The in-plane stress of MgZnO2 (P3m1) is to reach 3.751 GPa, within 0.400 GPa, by a suitable choice of biaxial strain in the (0001) plane. Calculations with PBEsol in VASP 6.6.1 find it. The search is restricted to -2, -1, +1 and +2 %, since no other settings can be run.

We begin at -1 % and obtain -2.096 GPa. Because more stretching needs more tensile stress, a result that is too low calls for +1 % next. It gives 1.901 GPa.

The last two runs, joined by a straight line, meet the target at about +1.9 %. At +2 %, the nearest setting, the result is 3.482 GPa. The result meets the target 3.751 GPa within the tolerance, so no further run is needed.

The table below collects each run in turn, from first to last.

| strain (%) | in-plane stress (GPa) |
|---|---|
| -1 | -2.096 |
| 1 | 1.901 |
| 2 | 3.482 |